Which biaxial strain in the (0001) plane puts the strain normal to the plane of AlInAs2 (R3m) at -0.48 %, allowing 0.09 % either way? Runs with PBEsol in VASP provide the answer. Runs were possible at a fixed set of values, namely -1.6, -0.8, +0.8 and +1.6 %.

At -1.6 %, the first calculation yields 0.94 %.

The result is too high. Basic physics says that a crystal that is stretched in a plane usually gets thinner across it. This makes +0.8 % the sensible next setting. It returns -0.45 %. The value falls within the tolerance. With two runs, the search is complete.